Thickness of a film with (11-20) faces needed for a given band gap in GeTe (R3m)

Which thickness of a film with (11-20) faces gives GeTe (R3m) a band gap of 0.759 eV, to within 0.008 eV? HSE06@PBE runs in GPAW settle this. The geometries come from a prior relaxation with PBEsol. Only the settings 6.2, 8.3, 10.4 and 12.5 Å are available for runs.

A first run at 10.4 Å yields 0.872 eV.

Since the value is too high and the direction is not yet known, the next run is at 8.3 Å. It gives 0.871 eV.

The last step went the right way but not far enough. The next run, at 6.2 Å, gives 0.765 eV.

That is within the tolerance. The search stops here, after three runs.

All runs described above, in the order they were made:

| thickness (Å) | band gap (eV) |
|---|---|
| 10.4 | 0.872 |
| 8.3 | 0.871 |
| 6.2 | 0.765 |